The task: find, among 11 crystals that contain yttrium, a crystal whose density is 6.63 g/cm³ within 0.10 g/cm³. We run PBEsol in VASP, one candidate at a time.

For all candidates the mean atomic mass is known in advance:

| candidate | structure | mean atomic mass (u) |
|---|---|---|
| Ce2YScO6 | P3m1 | 51.01 |
| Y2Sc3N5 | R-3m | 38.27 |
| Y2BiAs | P4/mmm | 115.43 |
| YSc3In4N8 | P3m1 | 49.69 |
| Y3BiSe4 | Pm-3m | 98.95 |
| LaYAu2Bi4 | P4mm | 182.21 |
| LaY3Al4O12 | Im-3m | 35.28 |
| YSc2AlO6 | R-3 | 30.18 |
| YAg2 | I4/mmm | 101.55 |
| LaYGa2O6 | P3m1 | 46.33 |
| Y3Te3N | P-62m | 94.79 |

Among crystals that contain yttrium, a higher mean atomic mass has mostly gone with a higher density in earlier results. That guides which candidate we try.

We start with Y2BiAs: 7.06 g/cm³. Above the target, so a lower mean atomic mass is next: YAg2 with 101.55 u. Result: 8.24 g/cm³. YAg2 went the wrong way despite its mean atomic mass. So mean atomic mass alone does not decide it, and the search goes on. Since that is too high, we choose Ce2YScO6, with a lower mean atomic mass of 51.01 u, and obtain 6.27 g/cm³. The result falls short, so we pick Y3Te3N, whose mean atomic mass is higher at 94.79 u. We get 5.80 g/cm³. The result for Y3Te3N moved away from the target, against the rule of thumb, so mean atomic mass is not all that counts. We continue. Since that is too low, we choose Y3BiSe4, with a higher mean atomic mass of 98.95 u, and obtain 6.67 g/cm³. This is the crystal we were after, found after five runs.